Goal: a mean nearest-neighbour distance of 2.404 Å (tolerance 0.001 Å) for Mn2PBr (Cm), by adjusting the strain along [100] under uniaxial stress. Method: PBE in the unnamed code. My runs are restricted to a fixed set of settings, namely -2, -1, 0, +1 and +2 %.

Starting point: −2 %, result 2.384 Å. The last value was too low. Because stretching a crystal usually moves its atoms apart, I chose 0 % for the next run, and it gave 2.396 Å. The linear estimate from the two latest runs is +1.3 %. Taking the nearest setting, +1 %, I obtained 2.402 Å. The value moved the right way, but not enough. The next run, at +2 %, gave 2.408 Å. This search stops without a setting that meets the tolerance. The target of 2.404 Å falls between the results of the adjacent settings +1 % and +2 %, and neither is close enough. The best available is +1 %, which gave 2.402 Å. A linear estimate between them places the target at about +1.3 %.